## Screening crystals of three elements by Debye temperature

The target is a Debye temperature of 276.7 K, with a tolerance of 10.0 K. We compute candidates from 10 crystals of three elements one after the other, using PET-MAD-S 1.6 in UPET 0.3.1.

The following table gives the known mean atomic mass of each candidate:

| candidate | mean atomic mass (u) |
|---|---|
| NbIrRu2 (P4/mmm) | 121.82 |
| Ga2InSb3 (Imm2) | 103.26 |
| Cd4PbS5 (I4/mmm) | 81.71 |
| GaInN2 (P4/mmm) | 53.14 |
| Y3PbC (Pm-3m) | 97.19 |
| Zr2SiN4 (I-42d) | 38.08 |
| AlIrMo6 (Pm-3) | 99.36 |
| SrZrAs2 (R-3m) | 82.17 |
| Zr2CN (P4/mmm) | 52.12 |
| In2AsP (R3m) | 83.88 |

Among crystals of three elements, a higher mean atomic mass has mostly gone together with a lower Debye temperature in earlier results, and the search makes use of this.

The first candidate is Zr2SiN4, and its Debye temperature comes out as 585.4 K. This is too high, so we take a crystal with a higher mean atomic mass next: In2AsP, whose mean atomic mass is 83.88 u. It gives 251.1 K. A straight line through the last two results puts the target at a mean atomic mass of about 80.37 u. Among the remaining candidates Cd4PbS5 comes nearest (81.71 u), and it gives 272.8 K. That is within the tolerance, so the search has found its crystal.